We searched for the share of Co replaced by Ru that brought the maximum atomic spin moment of Co (fcc) to 1.835 μB, to within 0.005 μB, using PBE calculations in Quantum ESPRESSO. Only a fixed set of settings was available for the simulations: 0, 3.7, 6.25 and 12.5 %.

Starting at 12.5 %, the calculation returned 1.949 μB.
The first run had used the setting at one end of the range, and its value came out too high. That left only settings on one side, so the next run used 3.7 %, which gave 1.819 μB.
The target was bracketed by 3.7 % and 12.5 %. A run at 6.25 %, in between, gave 1.845 μB.
In the end the target of 1.835 μB was bracketed but not met. The results for the neighbouring settings 3.7 % and 6.25 % both fell outside the tolerance, with 6.25 % nearer at 1.845 μB. Joining them with a straight line gave an estimate of about 5.3 % for the point where the target would be reached.